Target: a band gap of 3.38 eV ± 0.01 eV for Zr3Hf2O10 (R-3m). Setting varied: pressure. Method: PBE in VASP. Runs are available only at 0, 2.5, 5, 7.5 and 10 GPa.

At 2.5 GPa, the starting point, the result is 3.40 eV. Above target. A second point at 7.5 GPa is needed to see the direction and gives 3.46 eV.

The last two results, joined by a straight line, point to about 0.8 GPa. We run the nearest available setting, 0 GPa, and obtain 3.38 eV. The result matches the target of 3.38 eV within the tolerance, so the search stops after three runs.